# Films with (001) faces: locating a crystal with a prescribed electron affinity

From 13 films with (001) faces, a crystal with an electron affinity of 4.744 eV, within 0.100 eV, was sought. Each candidate was calculated individually with PBEsol in Quantum ESPRESSO 7.5. Earlier calculations had given the band gap of every candidate. These values are collected in the following table.

```
candidate,crystal structure,film,band gap (eV)
Si2GeN4(001),P2_1/m,13.6 Å,3.12
RbAg2Br3(001),–,"10 Å, Ag at the surface",1.33
MgZr2O5(001),Cmcm,10.4 Å,3.80
MoPbO4(001),I4_1/a,6.0 Å,3.01
HfO2(001),–,"8 Å, O at the surface",4.26
NaClO4(001),Cmcm,14.2 Å,5.56
HfSO(001),P2_13,11.3 Å,2.14
Al2Ga2GeO8(001),C2/m,15.2 Å,1.48
YNbO4(001),P2/c,13.1 Å,3.36
TaAlO4(001),C2/m,12.3 Å,3.88
TiCu4S4(001),I-42m,15.7 Å,0.92
LaScO3(001),Pnma,8.5 Å,3.58
Ti3Se2O4(001),–,"7 Å, Se at the surface",0.62
```

Among films with (001) faces, earlier results showed that the electron affinity was mostly smaller where the band gap was larger, and candidates were chosen accordingly.

The initial candidate, HfO2(001), gave an electron affinity of 2.993 eV. The value was below the target. A crystal with a smaller band gap, HfSO(001) at 2.14 eV, was calculated next and yielded 2.918 eV. Contrary to the expected trend, HfSO(001) gave a value further from the target, which showed that the band gap was not the sole factor. The search was continued. Since the value fell short of the target, the next candidate had a smaller band gap. This was Ti3Se2O4(001) (0.62 eV), which gave 5.579 eV. According to a linear estimate, the target corresponded to a band gap of about 1.10 eV. The next candidate was TiCu4S4(001) (0.92 eV), which gave 4.697 eV. With this result, the crystal that was looked for had been found.